# A chosen volume per atom sought among crystals of space group Pbca

A crystal with a volume per atom of 20.7 Å³, within 0.5 Å³, was sought among 12 crystals of space group Pbca. The volume per atom was calculated for one candidate after another with PBE in VASP. Known values of the mean atomic mass for all candidates are listed below.

```
candidate  mean atomic mass (u)
WO3                          58
NiSnSb                      100
ZrO2                         41
NiSiSb                       70
WSe3                        105
ZnAs                         70
CoSiSb                       70
CrGeAs                       67
AuSn2                       145
CdAs                         94
SnO2                         50
CoGeSn                       83
```

Among crystals of space group Pbca, earlier results indicate that the volume per atom is mostly larger where the mean atomic mass is higher. This served as a guide in the search.

For WSe3, the first candidate, the volume per atom came out as 33.5 Å³. The result exceeded the target, and ZrO2, whose mean atomic mass was 41 u, was chosen for its lower mean atomic mass. It gave 13.6 Å³. A linear estimate from the last two results places the target at a mean atomic mass of about 64 u. The nearest remaining candidate is CrGeAs, at 67 u, which gave 17.6 Å³. From a straight line through the last two results, a mean atomic mass of about 87 u would be needed. CoGeSn, with 83 u, is the closest of those left and gave 18.9 Å³. The last two results, joined by a straight line, reach the target at a mean atomic mass of about 105 u. The candidate nearest to this, NiSnSb (100 u), gave 20.7 Å³. This crystal is therefore the one that was looked for, and the search was ended there.